## Locating the pressure that gives WP2 (C2/m) a chosen volume per atom

This brief seeks the pressure that brings the volume per atom of WP2 (C2/m) to 14.51 Å³ within 0.02 Å³, using PBE in VASP. The available settings are limited to 0, 1.5, 3, 4.5 and 6 GPa.

First run: 14.85 Å³ at 0 GPa. 3 GPa is chosen next because the value is too high and pressure lowers the volume per atom. It gives 14.62 Å³. From the last two runs, a linear estimate places the target at roughly 4.4 GPa. The run at 4.5 GPa, the nearest setting, yields 14.51 Å³. The result is close enough to the target, and no further runs are needed.

The complete set of runs, listed in the order performed, is as follows.

```
pressure (GPa)  volume per atom (Å³)
0                              14.85
3                              14.62
4.5                            14.51
```